### Finding a target longitudinal speed of sound among crystals that contain copper

Sought here is a crystal among 12 crystals that contain copper with a longitudinal speed of sound of 4.896 km/s, within 0.100 km/s. Values come from PET-OMat-S in UPET, one candidate at a time.

Each candidate's mean atomic mass is known in advance and listed below.

```
candidate     structure  mean atomic mass (u)
MgCuP          P6_3/mmc                  39.6
CdCuAgSnSe4         I-4                  89.8
Al4CuRh5         P4/mmm                  68.6
AlNiCu             P3m1                  49.7
CoNi5CuPt    I2_12_12_1                  76.4
Ga2Cu2Pt            R3m                  92.3
CoCu8            I4/mmm                  63.0
CoCu2AuSn4         P3m1                 107.2
Ni3CuSn2Bi           Cm                  98.0
Al2CoCu          I4/mmm                  44.1
InCo2CuO4          C2/m                  45.0
Al3NiCuRu          P3m1                  50.7
```

Earlier results for crystals that contain copper show that those with a higher mean atomic mass mostly have a lower longitudinal speed of sound. This guides the choice.

A first calculation, for Ga2Cu2Pt, returns 3.753 km/s. Below target, so the search moves to a lower mean atomic mass: CoCu8 at 63.0 u gives 4.927 km/s. This is the crystal that was looked for. It meets 4.896 km/s, and the search needed two runs.